Finding the thickness of a film with (11-20) faces that gives HfVN2 (P-6m2) a target mean nearest-neighbour distance

At what thickness of a film with (11-20) faces does the mean nearest-neighbour distance of HfVN2 (P-6m2) reach 2.0440 Å, within 0.0050 Å? We answer this with PBE calculations in the unnamed code. We can carry out calculations at 4.5, 5.9, 7.4 and 8.9 Å, and at no other settings.

We started at 5.9 Å, which gives 1.9979 Å.

This falls short of the target. To find the direction, a second run at 4.5 Å was needed, and it gives 1.9438 Å.

The result moved away from the target, so the next run is at 7.4 Å, in the opposite direction, giving 2.0413 Å.

That meets the tolerance, and the search finishes after three runs.